Using PBE in VASP, calculate the ionisation energy of 8 films that contain cadmium one by one until one comes to 5.939 eV within 0.050 eV.

Previously calculated mean nearest-neighbour distance per candidate:

```
candidate        crystal structure    film  mean nearest-neighbour distance (Å)
CdPb3S4(11-20)                R-3m   4.2 Å                                 2.66
CdF2(111)                 fluorite  15.9 Å                                 2.38
CdSnBiP(11-20)                 R3m   8.9 Å                                 2.62
Cd5Se2S3(11-20)                R3m   4.3 Å                                 2.51
SrCd2As2(0001)               P-3m1  22.0 Å                                 2.82
Cd3TeSe2(11-20)               P3m1   9.0 Å                                 2.67
CdSb4(001)                  P2_1/c  13.6 Å                                 2.85
CdS(10-10)                wurtzite   7.3 Å                                 2.49
```

Earlier results for films that contain cadmium show that those with a larger mean nearest-neighbour distance mostly have a lower ionisation energy. Used this to choose the next candidate.

The first crystal calculated is CdPb3S4(11-20), giving 4.991 eV.

Too low, so next a crystal with a smaller mean nearest-neighbour distance: Cd5Se2S3(11-20) (mean nearest-neighbour distance 2.51 Å), which gives 5.911 eV.

This is the crystal sought (target 5.939 eV). Search stopped after two runs.